Target: an ionisation energy of 6.17 eV, within 0.20 eV, among 11 films with (100) faces. Each candidate is calculated in turn with PBE in VASP 6.6.1. The crystal structures had been relaxed with a different method, PBEsol, before these calculations.

Values of band gap from earlier calculations are given for each candidate in the table below.

```
candidate,crystal structure,film,band gap (eV)
Mg2Si2SeO5(100),–,"12 Å, Se at the surface",0.8
SrCaO4(100),I422,7.3 Å,2.3
Al4GaAs5(100),Imm2,8.0 Å,1.1
Mg3H2I2Cl2(100),–,"7 Å, I at the surface",2.5
TiSiO4(100),Cmmm,6.2 Å,3.2
Sb2PClO(100),P4/nmm,3.9 Å,0.8
SiO2(100),rutile,6.3 Å,4.7
AlIn2SbP2(100),Imm2,10.5 Å,0.7
NaLaCd4P4(100),P2/m,14.0 Å,1.0
LaSbO4(100),Pbcn,8.1 Å,2.5
Sr2ZrTiO6(100),I4/m,11.2 Å,3.0
```

Earlier results for films with (100) faces show that those with a larger band gap mostly have a higher ionisation energy. This was used to guide the choice.

The search starts with SiO2(100), for which an ionisation energy of 8.73 eV is obtained. Too high. Next comes Mg3H2I2Cl2(100), whose band gap is smaller (2.5 eV). Result: 5.63 eV. Linear estimate: a band gap of about 2.9 eV. Nearest remaining candidate: Sr2ZrTiO6(100), at 3.0 eV. Result: 6.11 eV. With this, a crystal matching the target of 6.17 eV is identified. The search ends here.